Finding a prescribed substitution energy within lead-doped crystals

We look among 12 lead-doped crystals for one with a substitution energy of 2.031 eV, within 0.070 eV. The candidates are calculated one after the other with PBE, using GPAW 26.7.0.

Each candidate's distance to the site's neighbours, known from earlier work of this kind, is given in the table that follows.

| candidate | crystal structure | defect | mean distance to neighbours (Å) |
|---|---|---|---|
| GaAlAs2 | Pmn2_1 | Pb-doped, cell of 32 atoms | 2.7791 |
| Ti5C2N3 | C2/m | Pb-doped, cell of 30 atoms | 2.2906 |
| AlGa | Aem2 | Pb-doped, cell of 32 atoms | 3.2309 |
| Al | P6_3/mmc | Pb-doped, cell of 36 atoms | 2.9936 |
| LuInAu2 | Heusler | Pb-doped, cell of 32 atoms | 3.0941 |
| Al2TeSe | – | Pb-doped, sheet, cell of 36 atoms | 2.9330 |
| Cu2ZnSnS4 | I-4 | Pb-doped, cell of 32 atoms | 2.7787 |
| PdBi | NiAs type | Pb-doped, cell of 32 atoms | 2.8863 |
| AlNiCuAg | F-43m | Pb-doped, cell of 32 atoms | 2.7490 |
| LiGeB4 | Pmmm | Pb-doped, cell of 24 atoms | 2.7816 |
| YAl2 | cubic Laves | Pb-doped, cell of 24 atoms | 2.9354 |
| Zn2AlCuSe4 | I-42m | Pb-doped, cell of 32 atoms | 2.7889 |

Since earlier results for lead-doped crystals show the substitution energy mostly to be lower when the distance to the site's neighbours is larger, the candidates are chosen with this in mind.

The first candidate is Pb-doped LuInAu2, whose substitution energy comes out as 0.580 eV.

That is too low, so the next candidate is a crystal with a smaller distance to the site's neighbours: Pb-doped YAl2, whose distance to the site's neighbours is 2.9354 Å. It gives 0.801 eV.

The result is below the target. We therefore move to a smaller distance to the site's neighbours and take Pb-doped Zn2AlCuSe4 (2.7889 Å), which gives 2.064 eV.

At 2.064 eV, the result for Pb-doped Zn2AlCuSe4 is close enough to 2.031 eV, and three runs were needed to find it.